Tuning the volume per atom of Al2WMoN4 (P3m1) by strain along [0001] under uniaxial stress

I wanted to know at which strain along [0001] under uniaxial stress the volume per atom of Al2WMoN4 (P3m1) reaches 10.986 Å³, within 0.006 Å³. I answered this with calculations using PBEsol in VASP. Only the settings -1.5, -0.75, 0, +0.75 and +1.5 % are open to calculation here.

My first run was at 0 %, and the result is 11.033 Å³. So far the value is too high. Since stretching a crystal usually gives it more volume, I moved to -0.75 %, which gives 11.005 Å³. A straight line through the two latest runs points to about -1.26 %. The nearest available setting is -1.5 %, where I obtained 10.984 Å³. The result meets the target of 10.986 Å³ within the tolerance, so the search ends after three runs.

The following table repeats each run described above, in the sequence in which it was made.

| strain (%) | volume per atom (Å³) |
|---|---|
| 0 | 11.033 |
| -0.75 | 11.005 |
| -1.5 | 10.984 |